At what strain along [001] under uniaxial stress does the uniaxial stress of Cs2MgH2F2 (I4/mmm) come to 0.673 GPa, within a tolerance of 0.100 GPa? Calculations with PET-MAD-S 1.6 in UPET are used to find out. Calculations for this entry are available only at -3, -1.5, +1.5 and +3 %.

Starting at +1.5 %, the calculation gives 0.406 GPa. Given that more stretching needs more tensile stress, a result that is too low calls for a move toward +3 %. The run there gives 0.712 GPa. This meets the target: at +3 % the value is 0.712 GPa, found after two runs.